### Bulk modulus among crystals that contain aluminium

The question here is which of 14 crystals that contain aluminium reaches a bulk modulus of 70 GPa, give or take 5 GPa. We calculated the bulk modulus one candidate at a time, using PET-OMat-S+D3(BJ) in UPET. Here are the formation energies of all the candidates, as found in earlier calculations.

| candidate | formation energy (eV/atom) |
|---|---|
| AlGaIn4Sb6 (Cm) | −0.0315 |
| AlGaInAs3 (P1) | −0.2816 |
| AlGaInSb3 (Pm) | −0.0459 |
| Al2CuAgTe4 (I-42m) | −0.2425 |
| MgAlSe2I (P2/m) | −0.7591 |
| AlGa4P5 (R3m) | −0.4406 |
| AlGaInP3 (Cm) | −0.3695 |
| AlGa2In2P5 (R3m) | −0.3212 |
| AlGa3In2N6 (Cm) | −0.5277 |
| AlGa4N5 (Cm) | −0.7990 |
| AlGaCu2Te4 (I-4) | −0.2295 |
| Al2Ga2InSb5 (R3m) | −0.0500 |
| Al2GaAs3 (Cc) | −0.3685 |
| SrAlGeH (P3m1) | −0.5474 |

Previous results for crystals that contain aluminium suggest that the formation energy and the bulk modulus tend to move in opposite directions: a higher formation energy mostly means a lower bulk modulus. We let this guide our choice. We started with AlGaIn4Sb6, which gives 45 GPa. This is too low, so next we tried a crystal with a lower formation energy: AlGaCu2Te4, whose formation energy is −0.2295 eV/atom. It gives 56 GPa. The linear estimate from the last two results is a formation energy of about −0.4815 eV/atom. We chose AlGa4P5, the nearest of those left at −0.4406 eV/atom, and got 83 GPa. A straight line through the last two results puts the target at a formation energy of about −0.3390 eV/atom. Of the candidates left, AlGa2In2P5 comes nearest (−0.3212 eV/atom), and it gives 75 GPa. That is close enough, so this is the one.